The search seeks, among 16 crystals of space group P-3m1, one with a minimum direct gap of 2.380 eV to within 0.100 eV, calculating each candidate in turn with r2SCAN in GPAW.

Earlier calculations give the following formation energies for the candidates.

```
candidate   formation energy (eV/atom)
CdPb2Te3                        −0.459
Rb2PdC2                         −0.090
LaAl2BiO6                       −2.660
Sr3SeO2                         −2.614
BaCd2P2                         −0.745
SrMg2As2                        −1.163
BaSrCd4As4                      −0.788
La2YScO6                        −3.373
CsNaI2                          −1.711
Zr2HfO6                         −3.713
Sn2PbTe3                        −0.336
Cs2PtC2                         −0.223
CaAl2C2                         −0.384
KAgBr2                          −1.273
Zr2TiO6                         −3.463
CsRbZrF6                        −3.690
```

The choice is guided by earlier results for crystals of space group P-3m1, in which the minimum direct gap is mostly smaller where the formation energy is higher. Calculation begins with La2YScO6, whose minimum direct gap is 2.488 eV. Too high, so the search turns to a higher formation energy, choosing LaAl2BiO6 (−2.660 eV/atom), which gives 2.971 eV. With LaAl2BiO6 the result moved away from the target, so formation energy is an imperfect guide. To lower the result, Sr3SeO2, with a higher formation energy of −2.614 eV/atom, is calculated next: 2.440 eV. This crystal is therefore the one sought, and the search ends.